The aim is to identify, among 13 films with (110) faces, a crystal with a maximum atomic spin moment within 0.1 μB of 1.6 μB. The maximum atomic spin moment is obtained with LDA in FLEUR for a single candidate at a time. Structural relaxation preceded these calculations and was carried out with PBEsol.

Earlier calculations provide the density of states near the Fermi level for every candidate. These values are given in the following table.

| candidate | crystal structure | film | DOS within 0.2 eV of the Fermi level (states/eV per atom) |
|---|---|---|---|
| CoNiCu2(110) | Pmmm | 8.1 Å | 1.20 |
| Fe2CoNi(110) | P4/mmm | 8.1 Å | 0.94 |
| NiPt(110) | – | 8 Å, Pt at the surface | 1.77 |
| MnFe(110) | CsCl type | 5.9 Å | 1.74 |
| Ti2ZnAg(110) | P4/mmm | 4.0 Å | 1.38 |
| Fe3Ni2(110) | – | 8 Å, Fe at the surface | 1.21 |
| CoPt2Mo(110) | – | 8 Å, Mo at the surface | 1.07 |
| CoNiPt2(110) | – | 8 Å, Ni at the surface | 1.44 |
| MnCo(110) | CsCl type | 9.9 Å | 1.30 |
| Co(110) | – | 9 Å, Co at the surface | 1.18 |
| MnZn(110) | CsCl type | 8.3 Å | 1.01 |
| Fe2PdPt(110) | Pmmm | 8.7 Å | 0.97 |
| Al5Fe2Ni7(110) | – | 14 Å, Fe at the surface | 0.71 |

Within films with (110) faces, earlier calculations show that a smaller maximum atomic spin moment mostly accompanies a higher density of states near the Fermi level. Candidates are chosen with this in mind. Starting with MnZn(110), one obtains a maximum atomic spin moment of 3.1 μB. As the result exceeds the target, the next candidate should have a higher density of states near the Fermi level. CoNiPt2(110), with 1.44 states/eV per atom, gives 1.8 μB. Being too high, this result points to a crystal with a higher density of states near the Fermi level. The choice falls on MnFe(110) (1.74 states/eV per atom), which yields 1.7 μB. The search thus ends with this crystal, whose value matches the target of 1.6 μB within the tolerance.